The aim is to find the strain along [11-20] under uniaxial stress at which the maximum zone-centre phonon frequency without LO shift of SiC (NiAs type) equals 794 cm⁻¹ to within 1 cm⁻¹. Calculations were performed with LDA in SIESTA. The computed settings are restricted to -2, -1, 0, +1 and +2 %.

The search starts at 0 %, with a result of 778 cm⁻¹. Too low. With only one run, the direction is unknown, so −1 % was tried next. The result is 786 cm⁻¹.

A linear estimate based on the last two runs gives about −2.0 %. Of the available settings, −2 % is closest. It yields 794 cm⁻¹. The result agrees with the target of 794 cm⁻¹ within the tolerance, so no further runs were made.

The runs are collected below in the order in which they were made.

\begin{tabular}{lr}
\hline
strain (\%) & max. phonon at Γ, no LO shift (cm⁻¹) \\
\hline
0 & 778 \\
-1 & 786 \\
-2 & 794 \\
\hline
\end{tabular}